**Finding the shear strain between [001] and [110] that gives Ca (fcc) the wanted mean nearest-neighbour distance**

This entry searches for the shear strain between [001] and [110] at which the mean nearest-neighbour distance of Ca (fcc) is 3.797 Å, allowing 0.003 Å. PBEsol calculations in the unnamed plane-wave code supply the values. For reference, the settings that can be run are 0, +1.5, +3 and +4.5 %. Values in between cannot be computed directly.

First run: at 0 %, the value is 3.857 Å. The starting point was the extreme setting, and the value it produced was too high. Because no setting lies further out, the remaining candidates are all on one side. Running +3 % gives 3.816 Å.

From the last two runs, a linear estimate gives +4.4 %. The closest setting available is +4.5 %, and it gives 3.796 Å. The target of 3.797 Å is now met within the tolerance, so the search ends after three runs.